Runs with PBE in the unnamed code are made on 12 crystals that contain sulfur, one candidate at a time, to find one with a density of 3.1 g/cm³ to within 0.2 g/cm³.

Each candidate's mean atomic mass is already on hand and is given in the table below.

<table>
<tr><th>candidate</th><th>structure</th><th>mean atomic mass (u)</th></tr>
<tr><td>YGaS</td><td>P4_2/mmc</td><td>63.6</td></tr>
<tr><td>KHfS2</td><td>P-6m2</td><td>70.4</td></tr>
<tr><td>ZnS</td><td>P4_2/mnm</td><td>48.7</td></tr>
<tr><td>Sb3S5</td><td>P-3m1</td><td>65.7</td></tr>
<tr><td>BiS</td><td>Cmcm</td><td>120.5</td></tr>
<tr><td>ZnS2</td><td>I4/mmm</td><td>43.2</td></tr>
<tr><td>FeRu2SnS4</td><td>I-42m</td><td>63.1</td></tr>
<tr><td>Bi2S</td><td>P6/mmm</td><td>150.0</td></tr>
<tr><td>LiS3</td><td>Im-3m</td><td>25.8</td></tr>
<tr><td>Hf3SnS8</td><td>P3m1</td><td>75.9</td></tr>
<tr><td>BaS</td><td>I4mm</td><td>84.7</td></tr>
<tr><td>CdS</td><td>R3m</td><td>72.2</td></tr>
</table>

Among crystals that contain sulfur, a higher mean atomic mass has mostly gone with a higher density in earlier results. The search uses this as a guide. The calculation for YGaS, the first candidate, gives 4.6 g/cm³. Since that is too high, LiS3 is run next for its lower mean atomic mass (25.8 u). It gives 2.7 g/cm³. On a straight line through the last two results, the target would lie at a mean atomic mass of roughly 33.8 u. Among the remaining candidates ZnS2 comes closest, with 43.2 u. It gives 3.9 g/cm³. Left the search there after three runs. On present results and the search rule, the wanted mean atomic mass lies between 25.8 u and 43.2 u, but no candidate left untried comes within those bounds. The nearest miss was LiS3 at 2.7 g/cm³.